In this exercise, the pressure is varied until the band gap of ZnO (wurtzite) equals 0.836 eV within 0.006 eV. The values are calculated with PBE using VASP 6.6.1. Calculations are available only at the following settings: 0, 4, 8 and 12 GPa.

We begin at 0 GPa, which yields 0.718 eV. The first run was placed at one end of the range of settings, and its result came out too low. Only settings on one side are left to try, so the search moves to 4 GPa, which gives 0.761 eV. A straight line through the last two runs reaches the target at about 11.0 GPa. The nearest available setting is 12 GPa, which gives 0.833 eV. This value is close enough to 0.836 eV, and the search is complete after three runs.